Identifying a crystal with a specified formation energy among crystals of space group P2_1/c that contain fluorine

This section reports on a search among 13 crystals of space group P2_1/c that contain fluorine for one with a formation energy of -2.85 eV/atom, with a tolerance of 0.04 eV/atom. Each candidate is calculated in turn with PBE+U in VASP 6.6.1. The table below gives the known mean atomic mass for every candidate.

| candidate | mean atomic mass (u) |
|---|---|
| LiFe3O2F6 | 27 |
| V3TlO2F6 | 42 |
| LiCrAg2F6 | 39 |
| LiCoF4 | 24 |
| CoHgF5 | 51 |
| Li3VF6 | 19 |
| MnAu2F8 | 55 |
| VTlOF4 | 50 |
| CoAu2F8 | 55 |
| NaFe3O2F6 | 28 |
| LiFeF4 | 23 |
| MnTeO3F | 42 |
| LiCrF5 | 22 |

For crystals of space group P2_1/c that contain fluorine, a higher mean atomic mass has mostly been accompanied by a higher formation energy in earlier results. This relation is used to direct the search.

The first candidate is V3TlO2F6, whose formation energy comes out as -2.75 eV/atom.

As the value is too high, the search moved to a lower mean atomic mass, taking LiCrAg2F6 (39 u). The outcome was -2.36 eV/atom.

The result for LiCrAg2F6 moved away from the target, contrary to the rule of thumb, which indicates that mean atomic mass is not the only factor. The search continues. Because the result is too high, a candidate with a lower mean atomic mass followed, namely LiCoF4 with 24 u. The calculated value is -2.57 eV/atom.

The result lies above the target. Accordingly, Li3VF6 was selected, whose mean atomic mass of 19 u is lower. Its calculation yielded -3.21 eV/atom.

The last two results, taken on a straight line, point to a mean atomic mass of approximately 22 u. This is best matched among the remaining crystals by LiCrF5, with 22 u. The result was -2.86 eV/atom.

This identifies the crystal sought, and no further candidates need to be examined.